For SnPbSe2 (R-3m), the biaxial strain in the (10-10) plane is to be found at which the maximum zone-centre phonon frequency without LO shift comes to 139.08 cm⁻¹ ± 0.40 cm⁻¹. Each setting is calculated with PBE in CP2K 2026.2. Within this protocol, a run can be made at each of -3.6, -2.4, -1.2 and 0 %, and at no setting outside this list.

A first calculation at 0 % returns 136.24 cm⁻¹.

At the outer end of the range, the first run fell short of the target. This leaves one direction open, and the protocol continues with -1.2 %. The value obtained there is 138.98 cm⁻¹. The deviation from the target is now within the tolerance. The search therefore ends after two runs.